Which of 10 crystals of space group Pmmm has a Fermi velocity of 3.263 ×10⁵ m/s, within 0.030 ×10⁵ m/s? The Fermi velocity is calculated with PBE in GPAW, one candidate at a time.

Earlier calculations give the volume per atom for every candidate, as listed below.

```
candidate	volume per atom (Å³)
Ti2AlGa	16.013
SrCoSO	18.455
NiIrW2	14.344
Fe2CoCu	11.690
NbCoNiIr	13.258
Ni3Pt	12.232
MnCoNiPt	12.679
Ti2AlCu	15.294
CuPt3	14.875
MnFePdPt	14.464
```

Earlier data on crystals of space group Pmmm show a tendency that helps here. Those with a larger volume per atom mostly also have a higher Fermi velocity, and the next candidate is chosen accordingly.

First calculated is MnFePdPt, and the result is 3.082 ×10⁵ m/s. Because this is too low, we try CuPt3, which has a larger volume per atom (14.875 Å³), and obtain 2.649 ×10⁵ m/s. This is a step in the wrong direction. For CuPt3 the volume per atom did not predict the result well, which shows that other factors matter too. The search goes on. Since the result lies below the target, we turn to a crystal with a larger volume per atom. This is Ti2AlGa, at 16.013 Å³, and it gives 3.274 ×10⁵ m/s. With this result the search is complete, and this is the crystal that was looked for.